Among 12 crystals of space group F-43m, one with a mean nearest-neighbour distance of 2.69 Å (tolerance 0.03 Å) is sought. Each candidate is calculated separately, MACE-MPA-0 in MACE. Each candidate's mean atomic mass is known in advance, as follows:

| candidate | mean atomic mass (u) |
|---|---|
| BaFePbBiO6 | 70.53 |
| CaLiNbSnO6 | 35.46 |
| SrCaScReO6 | 45.49 |
| Fe2PtSn | 106.37 |
| TaRuWMo | 140.45 |
| TiSnO4 | 38.43 |
| Na2CdSi | 46.62 |
| MgSc4ZnO8 | 28.39 |
| BaSrHfSnO6 | 61.81 |
| AlFeNiRu | 60.65 |
| MnNiRuGe | 71.83 |
| Ta4InTe4Se4 | 128.07 |

The choice of candidates follows a trend seen earlier for crystals of space group F-43m. Those with a higher mean atomic mass mostly have a larger mean nearest-neighbour distance.

The first candidate is BaSrHfSnO6. Its mean nearest-neighbour distance comes out as 2.25 Å. Too low. Fe2PtSn, whose mean atomic mass is 106.37 u, is higher in mean atomic mass and gives 2.70 Å. This crystal matches the target within the tolerance, which ends the search after two runs.